Aim of this series: the biaxial strain in the (0001) plane giving TiS2 (CdI2 type) a Fermi velocity of 3.325 ×10⁵ m/s within 0.020 ×10⁵ m/s, found from runs with PBE+D3(BJ) in GPAW 26.7.0. The runs were limited to 0, +0.5, +1 and +1.5 %. No other settings were possible.

The first run, at +1 %, gave 3.098 ×10⁵ m/s. Since the value was too low and one run gave no direction, the next run was placed at +0.5 %. Result: 3.221 ×10⁵ m/s. The last two results, joined by a straight line, put the target near +0.08 %. The next run was at 0 %, the closest available, and gave 3.334 ×10⁵ m/s. The search ended here, since the result was inside the tolerance. Total: three runs.